The question is at which pressure the density of BaAl2SnO6 (R32) comes to 6.31 g/cm³, within 0.02 g/cm³. The runs use rigid-ion Morse in LAMMPS 22 Jul 2025. Only the settings 0, 2.5, 5 and 7.5 GPa can be computed.

At 0 GPa, the first run gives 6.10 g/cm³. The value is too low. We know that pressure raises the density. So we move to 2.5 GPa. The result is 6.19 g/cm³. Drawing a straight line through the last two results points to about 5.8 GPa. The next run is at 5 GPa, the nearest possible. It gives 6.27 g/cm³. The value moved toward the target but did not reach it. So the run at 7.5 GPa goes further. It gives 6.36 g/cm³. The target 6.31 g/cm³ falls between two neighbouring settings, 5 GPa and 7.5 GPa. Neither result is within the tolerance. The search stops here. The nearest result comes from 5 GPa and is 6.27 g/cm³. Interpolating linearly, the target would be reached at about 6.1 GPa.

Each run described above appears in the table, in the order in which it was made.

```
pressure (GPa)  density (g/cm³)
0                          6.10
2.5                        6.19
5                          6.27
7.5                        6.36
```